For Ba2TiSnO6 (P4/mmm), the biaxial strain in the (100) plane is sought that gives a volume per atom of 13.452 Å³ to within 0.020 Å³. Each setting is evaluated with PET-MAD-S 1.6 in UPET. Runs can be carried out at -2.4, -1.6, -0.8 and 0 %, and at no other settings.

For the first run, at −1.6 %, the value obtained is 13.159 Å³. Given that stretching a crystal usually gives it more volume, and that the present value is too low, the setting 0 % follows. Its result is 13.450 Å³. The result is close enough to the target value of 13.452 Å³, so the search ends after two runs.